## The biaxial strain in the (0001) plane at which Fe2Si (P-3m1) reaches a target mean nearest-neighbour distance

At which biaxial strain in the (0001) plane does the mean nearest-neighbour distance of Fe2Si (P-3m1) come to 2.3585 Å, within 0.0007 Å? I answered this with calculations using PBEsol in the unnamed code. Only -0.5, 0, +0.5 and +1 % can be used as settings.

The first run, at +1 %, gives 2.3657 Å. I found the value to be too high. As stretching a crystal usually moves its atoms apart, the next setting to try was +0.5 %, and it gave 2.3624 Å. Drawing a straight line through the two most recent results puts the target at roughly -0.09 %. The nearest setting I can use is 0 %. It gives 2.3584 Å. The value is within the tolerance, so the search was complete after three runs.